My goal was to find, among 15 crystals that contain indium, one whose mean nearest-neighbour distance comes to 2.55 Å within 0.04 Å. I ran PET-MAD-S 1.6 calculations in UPET for one candidate at a time. I already had the mean atomic mass for all of them:

```
candidate    structure  mean atomic mass (u)
InTlS2            R-3m                    96
GaInSbAs            Cm                    95
ScAl2InN4         P3m1                    34
In2Ag3            R-3m                   111
In4GeSb2Se       I-42m                   107
Al5In3Sb8         P3m1                    91
ScInF6           P-3m1                    34
GaInF6             R-3                    37
Ga2In3As5         Imm2                    86
In2AuSb3         P-3m1                   132
Na2AlInCl6      P4/mmm                    40
In6PN5              Cm                    66
Mg3In       Cu3Au type                    47
Al3InSbP3         Pmm2                    51
TiInRu2         P4/mmm                    91
```

For crystals that contain indium, previous results suggest that a higher mean atomic mass tends to mean a larger mean nearest-neighbour distance, and I picked candidates accordingly.

The first candidate was ScAl2InN4. Its mean nearest-neighbour distance is 1.96 Å.

As the last result was too low, the search moved to a higher mean atomic mass and took Ga2In3As5 (86 u), giving 2.52 Å.

That makes this the crystal I was after, matching 2.55 Å closely enough.